The task is to find, among 9 crystals of 5 elements, one with a band gap within 0.1 eV of 0.6 eV. Each candidate requires a separate WC calculation in GPAW 26.7.0. All calculations use structures previously relaxed with r2SCAN.

Values of mean atomic mass, already known for all candidates, are as follows.

\begin{tabular}{lrr}
\hline
candidate & structure & mean atomic mass (u) \\
\hline
SrAlGaGe2O8 & P3 & 35 \\
KBaTiNbO6 & F-43m & 41 \\
SrCaTaGaO6 & I-4 & 47 \\
PbBiSbS3O3 & P1 & 76 \\
Al2GaIn2Sb3As2 & Pm & 87 \\
MgCdHg2SeS3 & Pm & 89 \\
Al4NiCuRhRu & Pm & 54 \\
Zn2Cu4GeSnSe8 & Amm2 & 76 \\
Al4NiCuRhRu & Pmm2 & 54 \\
\hline
\end{tabular}

For crystals of 5 elements, earlier results indicate that the band gap is mostly smaller where the mean atomic mass is higher. The search uses this as a guide.

SrCaTaGaO6 is calculated first. Its band gap is 4.2 eV. Too high. Next: MgCdHg2SeS3, with a higher mean atomic mass (89 u). Result: 0.3 eV. From a straight line through the two latest results, the mean atomic mass sought is about 86 u, so Al2GaIn2Sb3As2, whose mean atomic mass of 87 u is nearest among those remaining, is calculated next. It gives 0.0 eV. The result for Al2GaIn2Sb3As2 does not follow the rule of thumb and moves away from the target. The mean atomic mass alone does not govern the outcome. The search continues. Since the value lies below the target, PbBiSbS3O3 is chosen for its lower mean atomic mass of 76 u. It yields 0.6 eV. This is the crystal sought. The search is complete after four runs.